Runs with MACE-MPA-0+D3(BJ) in MACE search for the strain along [100] under uniaxial stress that brings the mean nearest-neighbour distance of MgZn5O6 (Cm) to 1.9811 Å, within 0.0004 Å. Runs are possible only at -2.4, -1.2, 0, +1.2 and +2.4 %.

Run one: 0 %, giving 1.9829 Å. The value so far is too high. Since stretching a crystal usually moves its atoms apart, the next setting is -2.4 %. It gives 1.9792 Å. Drawing a straight line through the last two results puts the target at about -1.2 %. The run at -1.2 %, the nearest setting, gives 1.9809 Å. That is within the tolerance of the target, so the search ends.